Among 12 crystals of space group I4mm, which one has a maximum zone-centre phonon frequency without LO shift of 957.20 cm⁻¹? The tolerance is 10.00 cm⁻¹. Candidates are calculated one after another with MACE-MPA-0 in MACE 0.3.16. The mean nearest-neighbour distance of each candidate is known from earlier calculations. The values are listed below.

```
candidate   mean nearest-neighbour distance (Å)
CuSnO2                                   2.1155
TiCu2AgMo                                2.7127
BaTiTeO2                                 2.3551
InCu2Au2Bi                               2.7441
HfMoGe                                   2.7794
LiGdAl3                                  2.6178
NiCuRu                                   2.5379
PdPt3Si4                                 2.4242
WGeO5                                    1.8274
AlBiTeO2                                 2.2702
Co3IrRu                                  2.5323
Ca4SnAs                                  3.1283
```

Among crystals of space group I4mm, a larger mean nearest-neighbour distance mostly goes with a lower maximum zone-centre phonon frequency without LO shift. The search uses this rule to choose the next candidate.

The calculation for NiCuRu comes first. It yields 215.76 cm⁻¹. The value is below the target. The next candidate needs a smaller mean nearest-neighbour distance. WGeO5 has 1.8274 Å and gives 952.03 cm⁻¹. This crystal fulfils the target of 957.20 cm⁻¹. The search is complete.